Which of 12 crystals that contain arsenic has a volume per atom of 29.93 Å³, within 0.40 Å³? To answer this, the volume per atom is computed for each candidate in turn, with PBE+D3(BJ) in GPAW 26.7.0. For each candidate, the mean atomic mass is known in advance. The values are:

```
candidate           mean atomic mass (u)
Bi5AsTe3Se3 (P3m1)                144.96
Al2AsP (Pmn2_1)                    39.96
Al3SbAs2 (Imm2)                    58.76
Al3SbAs2 (P3m1)                    58.76
As2Te2S (R3m)                      87.42
VAsSe4 (P-6m2)                     73.62
Al2AsPSe4S4 (P-4)                  50.33
ZrVAs2Cl2 (Pm)                     60.49
SbAsTe2Se (R3m)                   106.17
AlIn2As2P (Cm)                     72.91
Al2B2AsPN2 (P-6m2)                 26.19
CuAsPCl (P3m1)                     51.22
```

In selecting candidates, use was made of the observation that crystals that contain arsenic with a higher mean atomic mass mostly have a larger volume per atom, according to earlier results.

The first calculation, for CuAsPCl, yields a volume per atom of 18.25 Å³.

This result is too low, so a crystal with a higher mean atomic mass is taken next: Bi5AsTe3Se3, with 144.96 u. It gives 29.70 Å³.

Its value lies within the tolerance, and it is thus the crystal sought.